The task is to find, among 8 crystals of space group P6/mmm, a crystal whose maximum zone-centre phonon frequency without LO shift is 318.0 cm⁻¹ to within 10.0 cm⁻¹. Each candidate is calculated in turn with PET-OMat-S, using UPET 0.3.1.

The following table shows the bulk modulus for each candidate, as obtained in earlier calculations.

```json
[
  {"candidate": "PrRu3C2", "bulk modulus (GPa)": 239.6},
  {"candidate": "HfFe6Si6", "bulk modulus (GPa)": 178.6},
  {"candidate": "ScNi3B2", "bulk modulus (GPa)": 204.8},
  {"candidate": "TiFe6Si6", "bulk modulus (GPa)": 178.1},
  {"candidate": "ZrFe6Si6", "bulk modulus (GPa)": 182.6},
  {"candidate": "Hf4Sn3", "bulk modulus (GPa)": 107.6},
  {"candidate": "BaZrNi10", "bulk modulus (GPa)": 138.6},
  {"candidate": "HfMn6Ga6", "bulk modulus (GPa)": 108.9}
]
```

We can guide the search with a trend seen in earlier results for crystals of space group P6/mmm: where the bulk modulus is higher, the maximum zone-centre phonon frequency without LO shift is mostly higher as well.

As a first candidate we take Hf4Sn3, which gives 238.4 cm⁻¹. Because the value is below the target, we look for a higher bulk modulus and take BaZrNi10 (138.6 GPa). Its result is 341.7 cm⁻¹. Because the value is above the target, we look for a lower bulk modulus and take HfMn6Ga6 (108.9 GPa). Its result is 324.0 cm⁻¹. With this result the search is over, because this crystal is the one being sought.